# Determination of the biaxial strain in its plane at which ReWMo2S8 (single layer) attains a prescribed mean nearest-neighbour distance

The task is to find the biaxial strain in its plane at which the mean nearest-neighbour distance of ReWMo2S8 (single layer) reaches 2.437 Å, within 0.002 Å. This is answered by calculations with GFN1-xTB in tblite 0.8.0. The settings for which runs can be made are limited to -2.4, -1.2, 0, +1.2 and +2.4 %. Values between or beyond these cannot be calculated.

The initial calculation at +2.4 % yields 2.446 Å. The current value is too high. It is known that stretching a crystal usually moves its atoms apart, so the search continues with 0 %, which yields 2.429 Å. A straight line through the last two runs reaches the target at about +1.1 %. The nearest available setting is +1.2 %, which gives 2.437 Å. This is within the tolerance, and the search ends here.